Among 12 crystals of three elements, a maximum zone-centre phonon frequency without LO shift of 251.63 cm⁻¹ (tolerance 20.00 cm⁻¹) is sought. Each candidate is calculated in turn with PET-OMat-S using UPET. The mean nearest-neighbour distance of each candidate is known from previous calculations:

```json
[
  {"candidate": "CoIrSi2", "structure": "Pmc2_1", "mean nearest-neighbour distance (Å)": 2.323},
  {"candidate": "Sc5In2N7", "structure": "R-3m", "mean nearest-neighbour distance (Å)": 2.279},
  {"candidate": "Ta2NbC3", "structure": "C2/m", "mean nearest-neighbour distance (Å)": 2.225},
  {"candidate": "NbW3C4", "structure": "Imm2", "mean nearest-neighbour distance (Å)": 2.203},
  {"candidate": "ScInO3", "structure": "P6_3/mmc", "mean nearest-neighbour distance (Å)": 2.106},
  {"candidate": "Al3GaNi4", "structure": "P4/mmm", "mean nearest-neighbour distance (Å)": 2.499},
  {"candidate": "ScTaMn4", "structure": "P-6m2", "mean nearest-neighbour distance (Å)": 2.525},
  {"candidate": "Ta2WN3", "structure": "P-6m2", "mean nearest-neighbour distance (Å)": 2.212},
  {"candidate": "FeCo6Ni", "structure": "Pm", "mean nearest-neighbour distance (Å)": 2.476},
  {"candidate": "CuPdO2", "structure": "R-3m", "mean nearest-neighbour distance (Å)": 1.966},
  {"candidate": "Co2GeP", "structure": "P-6m2", "mean nearest-neighbour distance (Å)": 2.325},
  {"candidate": "V2Ni5Pd5", "structure": "Pmmm", "mean nearest-neighbour distance (Å)": 2.574}
]
```

Among crystals of three elements, a larger mean nearest-neighbour distance mostly goes with a lower maximum zone-centre phonon frequency without LO shift, according to earlier results. The search uses this.

1. First calculated: CoIrSi2, at 435.83 cm⁻¹.
2. The result exceeds the target. Next is a crystal with a larger mean nearest-neighbour distance, ScTaMn4 (2.525 Å), which gives 322.62 cm⁻¹.
3. Since the value is above the target, a candidate with a larger mean nearest-neighbour distance follows: V2Ni5Pd5, at 2.574 Å. Result: 260.30 cm⁻¹.

This crystal meets the criterion, so no further candidates are checked.